The search for a specified longitudinal speed of sound among crystals that contain magnesium

The task is to find, among 9 crystals that contain magnesium, a crystal whose longitudinal speed of sound is 3.94 km/s, with a tolerance of 0.20 km/s. Each candidate is calculated in turn using SevenNet-0+D3(BJ) in SevenNet.

The table below lists the mean nearest-neighbour distance of each candidate, taken from earlier calculations.

\begin{tabular}{lrr}
\hline
candidate & structure & mean nearest-neighbour distance (Å) \\
\hline
MgZnCd2Se4 & P3m1 & 2.5468 \\
Mg2SiSnO6 & R3 & 1.8894 \\
Mg2Zn3Cd2Te7 & R3m & 2.6998 \\
Mg2ZrTi3O10 & Cm & 1.9222 \\
MgZrTa2O8 & Cm & 1.9559 \\
Mg4Si3GeN8 & P1 & 1.8328 \\
MgMnS2 & P-4m2 & 2.4010 \\
MgZnAl4O8 & F-43m & 1.9265 \\
Mg2ZnCd2HgO6 & Cm & 2.0391 \\
\hline
\end{tabular}

For crystals that contain magnesium, previous results indicate that the longitudinal speed of sound is mostly lower where the mean nearest-neighbour distance is larger. The search makes use of this when choosing the next crystal.

Starting with MgMnS2, we obtain a longitudinal speed of sound of 5.42 km/s. The result is above the target. We therefore move to a larger mean nearest-neighbour distance and take Mg2Zn3Cd2Te7 (2.6998 Å), which gives 3.38 km/s. The last two results, taken on a straight line, point to a mean nearest-neighbour distance of about 2.6178 Å. We therefore take MgZnCd2Se4, whose mean nearest-neighbour distance of 2.5468 Å is nearest, and obtain 3.68 km/s. The search ends here without a match. Judging by the results so far and the rule that guided the search, the crystal sought should have a mean nearest-neighbour distance between 2.4010 Å and 2.5468 Å, yet none of the candidates still untried falls in that range. The closest result was that of MgZnCd2Se4, at 3.68 km/s.